Calculations with PBEsol, run in SIESTA, are used to find the share of Zn replaced by Mg at which Zn3HgSe2S2 (Amm2) has a lattice parameter a of 4.0346 Å to within 0.0100 Å. Only the following settings can be calculated: 0, 33.3, 66.7, 83.3 and 100 %.

Starting at 83.3 % gives 4.1618 Å. As the value is too high and the direction is not yet known, the next run is at 100 %. It yields 4.1976 Å. A straight line through the last two runs reaches the target at about 24 %. The nearest available setting is 33.3 %, which gives 4.0635 Å. Moving on in the same direction to 0 % gives 4.0050 Å. No available setting gives 4.0346 Å within the tolerance. The neighbouring settings 0 % and 33.3 % bracket it, and 33.3 % is the closer, with 4.0635 Å. On a straight line between them, the target is reached at about 17 %.